A minimum direct gap of 1.426 eV, within 0.100 eV, is sought among 8 crystals that contain aluminium. For this purpose, the candidates are calculated individually with GPAW with local orbitals at the LDA level. The geometries were not relaxed in these calculations but had been optimized earlier with r2SCAN. The candidates are listed below together with their mean atomic masses, which are known in advance.

| candidate | mean atomic mass (u) |
|---|---|
| AlGa2As3 (P3m1) | 65.2 |
| GaAlP2 (I-42d) | 39.7 |
| AlGa3SbAs3 (Pmm2) | 72.8 |
| AlGa2B3N6 (Cm) | 23.6 |
| AlSb (wurtzite) | 74.4 |
| CaAlSbS (R3m) | 55.2 |
| Al5Ga3As8 (P1) | 59.0 |
| GaAlN2 (I-42d) | 31.2 |

The choice of the next candidate was guided by earlier results for crystals that contain aluminium, according to which the minimum direct gap mostly falls as the mean atomic mass rises.

For GaAlP2, the first candidate, the minimum direct gap is calculated to be 1.545 eV. With the result above the target, CaAlSbS is selected next for its higher mean atomic mass of 55.2 u. This yields 1.404 eV. As this value lies within the tolerance of the target, the search among the crystals was concluded with this candidate.